# Finding a target formation energy among crystals that contain aluminium

Using UPET 0.3.1 with PET-OMAD-S, we calculate the formation energy of 11 crystals that contain aluminium one at a time, until one reaches -0.226 eV/atom within 0.050 eV/atom.

For every candidate the mean atomic mass is known in advance, as listed below.

```
candidate      structure  mean atomic mass (u)
TiAl                P3m1                 37.42
Ta2NbAl2W3            C2                132.54
Ta2AlCu             Pmmm                113.11
Al3GaSb2As2         Cmm2                 68.00
ScAl3         Cu3Au type                 31.48
Ti8VAlC3N3          P3m1                 33.68
ScAl3Ga2N6          P3m1                 29.12
Al3Ga2In2Sb7       I-4m2                 93.03
Sc5AlN6             C2/m                 27.98
Al3As2P             P3m1                 43.63
Sc3Al2GaN6            R3                 28.55
```

To choose among the candidates, we use a trend seen in earlier results for crystals that contain aluminium: those with a higher mean atomic mass mostly show a higher formation energy.

We begin with Ta2AlCu, which gives -0.070 eV/atom. That lies above the target, so we look for a lower mean atomic mass. The choice is Al3Ga2In2Sb7, whose mean atomic mass is 93.03 u, and the result is -0.099 eV/atom. Since the value is too high, the next candidate should have a lower mean atomic mass. We take Al3GaSb2As2, with 68.00 u, which gives -0.232 eV/atom. Since this falls within the tolerance, this crystal is the answer, found after three runs.